# Finding a wanted formation energy among crystals that contain iodine

This section searches 8 crystals that contain iodine for a crystal with a formation energy of -0.885 eV/atom, allowing a deviation of 0.040 eV/atom. Calculations with PET-OMat-S in UPET 0.3.1 are carried out for one candidate after another. From earlier calculations, the mean nearest-neighbour distance is known for every candidate. The values are shown below.

| candidate | mean nearest-neighbour distance (Å) |
|---|---|
| Pr2Ni2I (P6_3/mmc) | 2.839 |
| LiAuI2 (R3m) | 2.796 |
| Cs2SnI5Cl (I4mm) | 3.102 |
| Zn2AsI (P3m1) | 2.613 |
| CaSbI (Fmmm) | 3.037 |
| CuAuI2 (P3m1) | 2.657 |
| CsSnIBr2 (P4/mmm) | 3.236 |
| Tl2Cd2I3Cl3 (P-4m2) | 2.942 |

Earlier results for crystals that contain iodine show that those with a larger mean nearest-neighbour distance mostly have a lower formation energy. This guides the choice of candidates.

The search begins with CsSnIBr2, and the calculation gives -1.268 eV/atom. Since the result is below the target, a crystal with a smaller mean nearest-neighbour distance is chosen next. This is CaSbI, whose mean nearest-neighbour distance is 3.037 Å, and its result is -0.891 eV/atom. Since this result is within the tolerance of the target value, the search among the candidates is complete.